### A target surface energy among films with (0001) faces

Which of 15 films with (0001) faces has a surface energy of 2.0 J/m², within 0.1 J/m²? To find out, we run MACE-MPA-0+D3(BJ) calculations in MACE, one candidate per run. Earlier calculations have the mean nearest-neighbour distance for all the candidates, listed below.

```
candidate,crystal structure,film,mean nearest-neighbour distance (Å)
Y2O3(0001),R-3c,10.1 Å,2.1777
Ge3N4(0001),P6_3/m,7.8 Å,1.8037
Si3N4(0001),P6_3/m,5.9 Å,1.6674
Al2O3(0001),R-3c,13.0 Å,1.8154
YbMg2Sb2(0001),P-3m1,22.2 Å,2.8773
GaInO3(0001),R-3,9.4 Å,1.9955
Sc2O3(0001),R-3c,9.4 Å,2.0304
Ga2O3(0001),R-3c,4.5 Å,1.8376
ScInO3(0001),R-3,9.6 Å,2.0774
NaMo3Se3(0001),P6_3/m,4.5 Å,2.6331
Mg2Pt3O8(0001),R-3m,4.8 Å,1.9536
GeS2(0001),P3_221,9.2 Å,2.1691
SiO2(0001),P3_221,9.2 Å,1.5968
Lu2O3(0001),P-3m1,11.4 Å,2.2092
AlGaO3(0001),R-3,17.9 Å,1.8726
```

So for films with (0001) faces, earlier results say the mean nearest-neighbour distance and the surface energy mostly move in opposite directions. A larger mean nearest-neighbour distance tends to mean a lower surface energy, and we pick on that basis.

Starting with ScInO3(0001), we get a surface energy of 1.7 J/m². This undershoots. The search turns to Mg2Pt3O8(0001), whose mean nearest-neighbour distance is smaller at 1.9536 Å. The result is 1.1 J/m². So Mg2Pt3O8(0001) is a step the wrong way, which tells us there's more to this than the mean nearest-neighbour distance. Since the value is too low, the search moves to a smaller mean nearest-neighbour distance. The choice is SiO2(0001) (1.5968 Å), which gives 2.4 J/m². A linear estimate from the last two results suggests a mean nearest-neighbour distance of roughly 1.7066 Å. The nearest remaining candidate is Si3N4(0001), with 1.6674 Å, and it gives 3.0 J/m². That didn't go as expected. With Si3N4(0001) we landed further from the target, so clearly the mean nearest-neighbour distance isn't all that matters. Since the result is too high, the next candidate has a larger mean nearest-neighbour distance. I chose AlGaO3(0001) (1.8726 Å), which gives 1.4 J/m². From a straight line through the last two results, we'd want a mean nearest-neighbour distance around 1.7956 Å. That points to Ge3N4(0001) (1.8037 Å), with a result of 2.1 J/m². Here we have it: this crystal is the one we wanted.